The effective electron mass of Rb2TaNbO6 (Pmm2) is to reach 0.360 mₑ, within 0.007 mₑ, by choice of the pressure. Runs use PBEsol in GPAW. The settings open to calculation are 0, 5, 10 and 20 GPa, and no others.

At 0 GPa the result is 0.494 mₑ. The result of the first run, made at an end of the range, is too high. Only settings on one side are left, and 10 GPa comes next, giving 0.394 mₑ. The change was in the right direction but insufficient, so 20 GPa is next: 0.363 mₑ. That is close enough to the target, so the search stops here.